We want to find the biaxial strain in its plane at which WMo3Se7S (single layer) has an effective electron mass of 0.717 mₑ, to within 0.020 mₑ. The calculations use WC in PySCF 2.15.1. The structures used here had already been relaxed with r2SCAN. Only the settings -2, -1, 0, +1 and +2 % can actually be computed here.

Starting at -1 %, we obtain 0.520 mₑ. This lies below the target. To see which way the value moves, we run at +1 % as well and get 0.421 mₑ. The last step went the wrong way, and a run at -2 %, on the other side, gives 0.705 mₑ. This is within the tolerance, and no further runs are needed.